At which biaxial strain in the (111) plane does the minimum direct gap of ZnO (zinc blende) come to 1.143 eV, within 0.002 eV? This is determined by calculations with r2SCAN in GPAW 26.7.0. Only -1.5, 0, +1.5 and +3 % are available as settings for the runs.

Run 1 at 0 %: 1.138 eV. Below target. A run at +3 % is added to determine the direction and returns 1.015 eV. The step was in the wrong direction. A run at -1.5 %, on the other side, returns 1.143 eV. The search ends here, since the result is close enough to the target. Total: three runs.